Which of 10 crystals that contain niobium has a formation energy of -2.48 eV/atom, to within 0.09 eV/atom? To answer this, the formation energy is calculated candidate by candidate with PBE, using VASP.

To guide the search, we use the mean atomic mass, which is known for each candidate and is shown below.

<table>
<tr><th>candidate</th><th>structure</th><th>mean atomic mass (u)</th></tr>
<tr><td>NbSnTe2Se2</td><td>P2/m</td><td>104.13</td></tr>
<tr><td>NaLiNb2O6</td><td>Cmmm</td><td>31.17</td></tr>
<tr><td>Nb6Co16Si7</td><td>Fm-3m</td><td>58.52</td></tr>
<tr><td>Nb7Ni6B8</td><td>P6/m</td><td>51.86</td></tr>
<tr><td>Ta2NbC3</td><td>C2/c</td><td>81.81</td></tr>
<tr><td>TaNbRe2Si8</td><td>P-1</td><td>72.58</td></tr>
<tr><td>NbWSi4</td><td>Cmmm</td><td>64.85</td></tr>
<tr><td>TaNbN</td><td>P4/nmm</td><td>95.95</td></tr>
<tr><td>TaNbBi2</td><td>Pc</td><td>172.95</td></tr>
<tr><td>BaSrHfNbO6</td><td>P4/nmm</td><td>59.23</td></tr>
</table>

In earlier results for crystals that contain niobium, those with a higher mean atomic mass have mostly shown a higher formation energy too, and the selection of candidates relies on this.

As the first candidate we take TaNbRe2Si8. Its formation energy comes out at -0.41 eV/atom. This is too high, so the next candidate should have a lower mean atomic mass. We choose NaLiNb2O6, whose mean atomic mass is 31.17 u, and obtain -2.52 eV/atom. The crystal therefore matches the target within the tolerance and is the one the search was looking for.